Find the strain along [001] under uniaxial stress for which the volume per atom of IrO2 (rutile) equals 10.61 Å³, within 0.01 Å³. The calculations use r2SCAN and run in the unnamed code. Only the following settings can be computed: -3, -1.5, 0, +1.5 and +3 %.

At +3 %, the first calculation gives 10.73 Å³. We have a value that is too high. It is known that stretching a crystal usually gives it more volume. This points to 0 % as the next setting. That run gives 10.61 Å³. The target of 10.61 Å³ is reached within the tolerance. The search ends after two runs.